# Finding the biaxial strain in the (010) plane at which ScHS2 (Cmc2_1) reaches a target minimum direct gap

At what biaxial strain in the (010) plane is the minimum direct gap of ScHS2 (Cmc2_1) 1.535 eV, to within 0.005 eV? We find out with LDA calculations in CP2K 2026.2. Structure relaxation precedes these calculations and uses PBE+D3(BJ). Runs are possible only at 0, +0.5, +1 and +1.5 %.

The first try uses 0 % and yields 1.493 eV. The first run sits at an end of the available range, and its value is too low. This leaves settings on one side only. The next run uses +0.5 % and gives 1.532 eV. That is within the tolerance. The search ends after two runs.